Among 12 crystals of space group P-6m2, we seek one whose maximum zone-centre phonon frequency without LO shift is 204.9 cm⁻¹, to within 20.0 cm⁻¹. Each candidate is calculated in turn with MACE-MPA-0, using MACE 0.3.16.

The known values of the mean atomic mass for the candidates are given in the following table.

| candidate | mean atomic mass (u) |
|---|---|
| La2InBiO6 | 70 |
| Nb4As2O | 77 |
| W2Mo3N5 | 73 |
| Mn4Bi3As | 115 |
| Ti4AlCdC2 | 44 |
| ZnIn2SiO6 | 42 |
| CoW6Mo | 157 |
| Ca3TiAs2C | 47 |
| GaInCo2Cu2 | 72 |
| VMoN2 | 44 |
| VMo2N3 | 47 |
| Zr4AlCdC2 | 66 |

Since earlier results for crystals of space group P-6m2 show that a higher mean atomic mass mostly accompanies a lower maximum zone-centre phonon frequency without LO shift, we let the mean atomic mass guide the choice. Starting with La2InBiO6, we obtain 589.9 cm⁻¹. This is too high, so a crystal with a higher mean atomic mass is taken next: Mn4Bi3As, with a mean atomic mass of 115 u. It gives 215.2 cm⁻¹. This meets the requirement, and the search is complete after two runs.